Among 13 crystals that contain lithium, we looked for a formation energy of -1.710 eV/atom to within 0.100 eV/atom, calculating one candidate at a time with PBE in VASP 6.6.1. From earlier calculations we had the following values of volume per atom for the candidates.

```
candidate,structure,volume per atom (Å³)
Li4GeO4,Cmcm,9.87
NaLiNbO2,Cm,12.94
Li2MnGe2,Imma,16.22
Cs2LiLaBr6,Fm-3m,37.40
Li4AgCl5,I4/mmm,18.61
Na2LiC3N3O3,Cm,13.92
LiFeP,P4/nmm,13.31
LiScO2,P-6m2,11.62
LiGa2,fluorite,17.89
Li2CdGeO4,C222_1,12.87
LiSnTeSe,R3m,25.26
Li6Hf2O7,C2/c,10.41
LiInS2,R3m,23.44
```

Among crystals that contain lithium, a larger volume per atom had mostly gone with a higher formation energy in earlier results, and we chose candidates accordingly.

The first candidate was Li4GeO4, and its formation energy came out as -2.016 eV/atom.

Too low. The next candidate, Li2CdGeO4, had a larger volume per atom of 12.87 Å³ and came out at -1.758 eV/atom.

This crystal met -1.710 eV/atom, which ended the search after two runs.